At which strain along [100] under uniaxial stress does MnFe3Pd2Pt2 (Pmmm) attain a density of 12.056 g/cm³, within 0.007 g/cm³? MACE-MPA-0 calculations in MACE address this. Within this study, simulations are restricted to -2.4, -1.2, 0 and +2.4 %.

Initially, at 0 %, the value is 12.137 g/cm³. Physical reasoning sets the next step: stretching a crystal usually lowers its density. As the value is too high, the search continues at +2.4 % and obtains 12.059 g/cm³. This value is within the tolerance, and the search stops here after two runs.